# Picking from crystals that contain magnesium by formation energy

The question now is which of 12 crystals that contain magnesium has a formation energy of −1.80 eV/atom, to within 0.09 eV/atom. I calculate the formation energy with MACE-MPA-0 in MACE, one candidate at a time. For each candidate the volume per atom is already available from earlier calculations. I list them here.

\begin{tabular}{lrr}
\hline
candidate & structure & volume per atom (Å³) \\
\hline
MgZrAl2O6 & R32 & 9.70 \\
MgSiAs2 & R-3m & 18.78 \\
Mg2SnO3 & P-3m1 & 11.66 \\
MgInH3 & cubic perovskite & 12.37 \\
Mg5Zn3Se8 & R3m & 20.48 \\
MgZr2N3Cl & P4/mmm & 13.89 \\
Mg2SeS & R-3m & 19.24 \\
MgAs2O5 & Cmcm & 12.26 \\
Mg3Zn2Cd3O8 & Pmm2 & 11.32 \\
MgAl & WC type & 19.71 \\
MgZn2CdSe4 & Cm & 26.18 \\
LiMg2Hg & Heusler & 19.45 \\
\hline
\end{tabular}

For crystals that contain magnesium, I know from earlier results that the formation energy mostly rises with the volume per atom. Where I need a higher formation energy, I pick a candidate whose volume per atom is larger.

My first choice is Mg5Zn3Se8, with a result of −0.88 eV/atom.

Since the value lies above the target, I choose a crystal with a smaller volume per atom. This is MgZr2N3Cl (13.89 Å³), which gives −1.47 eV/atom.

A linear estimate from the last two runs gives a volume per atom of about 10.20 Å³. The closest candidate still available is MgZrAl2O6, at 9.70 Å³, and it comes out at −3.08 eV/atom.

Drawing a straight line through the two latest points, I expect the target at a volume per atom of about 13.03 Å³. I take MgInH3, at 12.37 Å³, the nearest one left, and obtain 0.05 eV/atom.

A straight line through the last two results puts the target at a volume per atom of about 10.79 Å³. Of the crystals left, Mg3Zn2Cd3O8 comes nearest, at 11.32 Å³, and it gives −1.80 eV/atom.

This is close enough to the target of −1.80 eV/atom, so I stop here with this crystal after five runs.